Here is the question. At which biaxial strain in the (111) plane does the mean nearest-neighbour distance of NbC (rock salt) reach 2.256 Å, within 0.001 Å? We answer it with r2SCAN calculations in the unnamed plane-wave code. The catch is that runs exist for -0.8, 0, +0.8 and +1.6 % and for nothing in between.

The first run is at 0 %. It gives 2.241 Å. The value came out too low. What we know is that stretching a crystal usually moves its atoms apart. So +0.8 % is the sensible next step. It gives 2.249 Å. A linear estimate from the last two points puts the target near +1.50 %. We run at +1.6 %, the closest available setting. That gives 2.257 Å. That is close enough to the target. The search took three runs.